Problem: find one of 13 crystals of space group I4mm with a volume per atom of 17.926 Å³, allowing 0.400 Å³. Calculations use PBE+D3(BJ) in VASP 6.6.1, one candidate at a time.

The candidates and their known mean atomic masses:

| candidate | mean atomic mass (u) |
|---|---|
| ZnPtSb3 | 125 |
| HgPtSb3 | 152 |
| Ca3AsPO7 | 28 |
| InAgSn | 114 |
| LaY3I4O4 | 81 |
| Bi4Br3ClO4 | 98 |
| Sn3PbO4 | 78 |
| MgSn7O8 | 61 |
| Ca3TaAsO7 | 41 |
| ZnCu3O4 | 40 |
| Bi3SbBr4O4 | 94 |
| Ca3BiAsO7 | 43 |
| ZnSnO2 | 54 |

The choice is guided by a trend seen in earlier results for crystals of space group I4mm: a higher mean atomic mass mostly comes with a larger volume per atom.

We begin with Ca3BiAsO7 and obtain 14.511 Å³. The result is below target, so a higher mean atomic mass is called for. Sn3PbO4 has 78 u and comes out at 18.162 Å³. The condition is satisfied, and the search is complete after two runs.